## Dependence of the uniaxial stress of SiO2 (P3_121) on the strain along [0001] under uniaxial stress

The aim is to find the strain along [0001] under uniaxial stress at which the uniaxial stress of SiO2 (P3_121) reaches -2.01 GPa, within 0.20 GPa. Calculations with PBE in SIESTA 5.4.2 are used to answer this. Calculations are available only at the settings -2, -1, +1 and +2 %.

The first run, at -1 %, gives -1.07 GPa.

The value so far is too high. Since more stretching needs more tensile stress, the next run used -2 %, which gave -2.12 GPa.

This is close enough to the target of -2.01 GPa, and the search stops.

An interpolation between the calculated points places the exact value of -2.01 GPa at roughly -1.90 %.